I look among 12 crystals that contain lithium for one with a mean nearest-neighbour distance of 2.6215 Å, within 0.0300 Å. Each candidate is calculated separately with TM in VASP.

For each candidate I already have the mean atomic mass, shown in the table below.

\begin{tabular}{lrr}
\hline
candidate & structure & mean atomic mass (u) \\
\hline
KLiNb2O6 & R3 & 32.78 \\
LiInO2 & R-3m & 38.44 \\
LiInC & half-Heusler & 44.59 \\
LiInS2 & R-3m & 46.47 \\
LiO & rock salt & 11.47 \\
LiNbO3 & R3c & 29.57 \\
LiMgSb & half-Heusler & 51.00 \\
LiInSe2 & R-3m & 69.93 \\
Li3Sb & I4/mmm & 35.65 \\
LiGaC & half-Heusler & 29.56 \\
LiInS2 & I-42d & 46.47 \\
Li3As & Fm-3m & 23.94 \\
\hline
\end{tabular}

I choose the candidates using a trend from earlier results: among crystals that contain lithium, the mean nearest-neighbour distance is mostly larger where the mean atomic mass is higher. For LiInC, the first candidate, I get a mean nearest-neighbour distance of 2.3174 Å. The result is below the target. I therefore choose LiMgSb, with a higher mean atomic mass of 51.00 u, and get 2.7144 Å. I need a lower value, so I go to a crystal with a lower mean atomic mass. For LiInS2 (R-3m), with 46.47 u, I get 2.6291 Å. This is the crystal I was looking for, so the search ends after three runs.